The task is to find the strain along [0001] under uniaxial stress at which ZnO (wurtzite) has a band gap of 3.108 eV, allowing a deviation of 0.006 eV. To do so, we perform calculations with PBE0@PBE in GPAW. The geometry of each crystal was fixed in advance by a relaxation with PBE. Only the settings -2, -1, 0, +1 and +2 % are available for the calculations.

At 0 %, the calculated value is 3.170 eV.

The value is above the target, but one run alone does not show which way to move. A second run at -1 % yields 3.195 eV.

The last two runs define a straight line, which crosses the target at approximately +2.5 %. At the nearest available setting, +2 %, we obtain 3.106 eV.

The value agrees with the target of 3.108 eV within the tolerance, which concludes the search after three runs.

The following table summarizes the runs discussed so far, arranged in the sequence in which they were performed.

| strain (%) | band gap (eV) |
|---|---|
| 0 | 3.170 |
| -1 | 3.195 |
| 2 | 3.106 |